Searching films that contain calcium for a crystal with a chosen ionisation energy

One of 12 films that contain calcium is wanted with an ionisation energy of 3.3 eV, within 0.2 eV. Candidates are calculated one at a time with PBEsol, using VASP. The table below gathers the mean nearest-neighbour distance of each candidate, taken from earlier calculations.

```json
[
  {"candidate": "CaCd2Sb2(0001)", "crystal structure": "–", "film": "8 Å, Cd at the surface", "mean nearest-neighbour distance (Å)": 2.85},
  {"candidate": "CaMoO4(001)", "crystal structure": "I4_1/a", "film": "8.5 Å", "mean nearest-neighbour distance (Å)": 1.87},
  {"candidate": "CaV2O6(110)", "crystal structure": "C2/m", "film": "10.3 Å", "mean nearest-neighbour distance (Å)": 1.76},
  {"candidate": "Ca2ZrSnS6(010)", "crystal structure": "P2_1/c", "film": "7.0 Å", "mean nearest-neighbour distance (Å)": 2.47},
  {"candidate": "Ca2ZnN2(100)", "crystal structure": "I4/mmm", "film": "3.6 Å", "mean nearest-neighbour distance (Å)": 1.97},
  {"candidate": "SrCaPdO3(001)", "crystal structure": "–", "film": "13 Å, Ca at the surface", "mean nearest-neighbour distance (Å)": 2.14},
  {"candidate": "CaMgSi(010)", "crystal structure": "Pnma", "film": "8.8 Å", "mean nearest-neighbour distance (Å)": 2.76},
  {"candidate": "CaZn2P2(11-20)", "crystal structure": "P-3m1", "film": "4.0 Å", "mean nearest-neighbour distance (Å)": 2.43},
  {"candidate": "CaLi2GeO4(100)", "crystal structure": "I-42m", "film": "7.7 Å", "mean nearest-neighbour distance (Å)": 1.87},
  {"candidate": "CaI2(001)", "crystal structure": "Pnnm", "film": "9.1 Å", "mean nearest-neighbour distance (Å)": 3.00},
  {"candidate": "Ca2SnO4(010)", "crystal structure": "Pbam", "film": "9.7 Å", "mean nearest-neighbour distance (Å)": 2.13},
  {"candidate": "CaLi2SiO4(100)", "crystal structure": "I-42m", "film": "7.6 Å", "mean nearest-neighbour distance (Å)": 1.79}
]
```

In earlier calculations on films that contain calcium, a larger mean nearest-neighbour distance has mostly been accompanied by a lower ionisation energy, which gives the search a sensible direction.

The calculation begins with CaV2O6(110) and returns 7.4 eV.

That is too high, so the next candidate should have a larger mean nearest-neighbour distance: CaMgSi(010), with 2.76 Å. It gives 3.3 eV.

With that, the target of 3.3 eV is met within the tolerance, and the search has found its crystal after two runs.